From 8 crystals that contain barium, a crystal with a formation energy of -2.916 eV/atom, within 0.100 eV/atom, was sought. Each candidate was calculated individually with PBE in VASP. Known values of the mean atomic mass for all candidates were as follows.

| candidate | mean atomic mass (u) |
|---|---|
| Ba4TaNbAl2O12 (I4/mmm) | 53 |
| Ba2ZrTiO6 (Amm2) | 51 |
| Ba2Hf2S3O3 (Fmmm) | 78 |
| Ba2AlNi2 (Fdd2) | 84 |
| Ba3Ga4Ni4 (I-43m) | 84 |
| Ba2NdNbO6 (C2/m) | 61 |
| BaLiPrTeO6 (F-43m) | 51 |
| BaSrZrHfO6 (C2/c) | 59 |

Among crystals that contain barium, earlier results showed that the formation energy was mostly higher where the mean atomic mass was higher, and candidates were chosen accordingly.

1. The first candidate was Ba2ZrTiO6, for which the formation energy came out as -3.196 eV/atom.
2. The value was below the target. A crystal with a higher mean atomic mass, Ba4TaNbAl2O12 at 53 u, was calculated next and yielded -2.908 eV/atom.

This crystal was therefore the one sought, and the search ended.